Finding the pressure that gives Ta2O5 (I4/mmm) a target minimum direct gap

Using PBE in SIESTA 5.4.2, we looked for the pressure at which the minimum direct gap of Ta2O5 (I4/mmm) equals 1.60 eV to within 0.01 eV. Because runs can only be done at 0, 2, 4 and 6 GPa, the question has to be settled at one of these settings.

Starting from 2 GPa, the result is 1.64 eV. Since the value is too high and one point alone gives no direction, we try 0 GPa next, which yields 1.60 eV. The result is within the tolerance, which completes the search after two runs.